The goal is to find, among 9 crystals that contain bromine, one with a formation energy of −0.9998 eV/atom to within 0.0400 eV/atom. We compute the formation energy candidate by candidate, using WC in Quantum ESPRESSO 7.5. Earlier calculations have the volume per atom for all the candidates, listed below.

| candidate | volume per atom (Å³) |
|---|---|
| CsBr (rock salt) | 46.959 |
| NaAgIBr (R3m) | 27.290 |
| KAgBr2 (P4/mmm) | 27.869 |
| NaAgBrCl (R3m) | 22.881 |
| KBr (rock salt) | 35.559 |
| RbBr (rock salt) | 40.476 |
| NaAgBrF (R3m) | 19.111 |
| NaBr (rock salt) | 26.346 |
| AgBr (rock salt) | 22.884 |

Here is what guides the choice: among crystals that contain bromine, a larger volume per atom mostly goes with a lower formation energy, going by earlier results.

Our first calculation is for AgBr, which comes to −0.3704 eV/atom. The value is too high. A crystal with a larger volume per atom is taken next, KBr (35.559 Å³), and gives −1.8479 eV/atom. Drawing a straight line through these two points, the target falls near a volume per atom of 28.283 Å³. Closest among the remaining crystals is KAgBr2 (27.869 Å³), which gives −1.0023 eV/atom. This is the crystal that meets −0.9998 eV/atom, and we stop.